At what share of Zn replaced by Al does the lattice parameter a of ZnTe (zinc blende) come to 6.136 Å (within 0.002 Å)? To find out, we ran PBE+D3(BJ) calculations in CP2K. Only a fixed set of settings is available for runs, namely 0, 3.7, 6.25 and 12.5 %.

The first result, at 12.5 %, is 6.160 Å. The first run already used the setting at one end of the range, and the result came out too high. That leaves only the settings on one side, so the next run uses 3.7 %, which gives 6.127 Å.

A linear estimate based on the last two runs lands at about 6.1 %. The run at the nearest setting, 6.25 %, gives 6.135 Å. The target of 6.136 Å is met within the tolerance, and the search ends here.